To find a volume per atom of 16.259 Å³, within 0.600 Å³, among 9 crystals of space group R-3, I ran PW91 calculations in GPAW for one candidate after another.

Each candidate's mean atomic mass, which was available beforehand, is given below.

| candidate | mean atomic mass (u) |
|---|---|
| GaInO3 | 46.51 |
| CaPdCl6 | 44.90 |
| NaTaO3 | 50.39 |
| CaPdF6 | 32.56 |
| CaPdBr6 | 78.24 |
| InTlF6 | 54.15 |
| Y2AlGaO6 | 37.05 |
| LiNbO3 | 29.57 |
| KTaO3 | 53.61 |

As a guide, earlier results for crystals of space group R-3 suggest that a higher mean atomic mass usually goes with a larger volume per atom, and candidates are chosen on that basis.

The calculation for GaInO3, the first candidate, gives 11.610 Å³. Too low, so InTlF6 was next, as its mean atomic mass of 54.15 u is higher. The result was 16.467 Å³. This crystal is accordingly the one that was being looked for, and no further candidates need to be examined.